To find which of 11 crystals of space group Cc that contain phosphorus reaches a band gap of 1.729 eV within 0.060 eV, we ran HSE06@PBE calculations in GPAW, one candidate at a time. Before these calculations, all structures had already been relaxed with PBEsol. The mean atomic mass was already known for every candidate and is listed below.

```
candidate   mean atomic mass (u)
Al3As2P                    43.63
Ga3AsP2                    57.67
AlGaInAs2P                 65.39
SiGe5P8                    45.64
In3AsP2                    80.22
BaPCl                      67.92
AlGa2P3                    43.23
Al3AsP2                    36.30
Al2AsP                     39.96
Al2GaP3                    36.10
BaPI                       98.40
```

For crystals of space group Cc that contain phosphorus, earlier results indicated that the band gap is mostly smaller where the mean atomic mass is higher. The choice was guided by this.

We started with AlGa2P3, which gave 2.295 eV.

The value was above the target. We moved to a higher mean atomic mass and took Ga3AsP2 (57.67 u), which gave 2.121 eV.

This was too high, so a crystal with a higher mean atomic mass came next: BaPCl, whose mean atomic mass is 67.92 u. It gave 1.568 eV.

A linear estimate gave about 64.94 u for the mean atomic mass. The closest candidate left was AlGaInAs2P, with 65.39 u, and it came out at 1.744 eV.

This was the crystal we were looking for, so the search ended after four runs.